# The share of In replaced by Al required for a target formation energy of In2O3 (C2/m)

At which share of In replaced by Al does the formation energy of In2O3 (C2/m) reach -1.5497 eV/atom, within 0.0700 eV/atom? PBE calculations in SIESTA answer this. Calculations are available only at the following settings: 0, 25, 50, 75 and 100 %.

The search begins at 50 %, with a result of -2.2891 eV/atom. Since the value is too low and its trend unknown, a second run is made at 25 %. It yields -1.8461 eV/atom. A linear estimate from the last two runs points to about 8 %. The closest setting available is 0 %, which gives -1.5577 eV/atom. The value falls inside the tolerance around the target, -1.5497 eV/atom, and the search ends.